The task: find the biaxial strain in the (111) plane that gives ZnO (rock salt) a volume per atom of 10.318 Å³, within 0.020 Å³. We calculate with SevenNet-l3i5 in SevenNet. Our data set gives results at -2, -1, 0, +1 and +2 % only.

We begin with −2 %. This gives 9.973 Å³. Our current result is too low. Because stretching a crystal usually gives it more volume, we choose 0 % next. That run gives 10.204 Å³. The linear estimate from the last two runs is about +1.0 %. The nearest setting we can use is +1 %. The result is 10.317 Å³. The result is within the tolerance, so no further run is needed.

Each run from the steps above has one row in the table. The rows follow the order of the runs.

| strain (%) | volume per atom (Å³) |
|---|---|
| −2 | 9.973 |
| 0 | 10.204 |
| 1 | 10.317 |